At which pressure does the volume per atom of NaBiS2 (R-3m) come to 21.9 Å³, to within 0.1 Å³? Calculations with PET-OMat-S+D3(BJ) in UPET are used to answer this. Calculations are available only at the following settings: 0, 1.5, 3 and 4.5 GPa.

The initial setting is 0 GPa, and the corresponding result is 23.2 Å³. So far the result is too high. It is known that pressure lowers the volume per atom. The search therefore moves to 1.5 GPa, which yields 22.5 Å³.

Linear estimation from the two latest results suggests a setting of about 2.8 GPa. The nearest one available, 3 GPa, returns 21.9 Å³. The deviation from the target is within the tolerance, and the search stops here.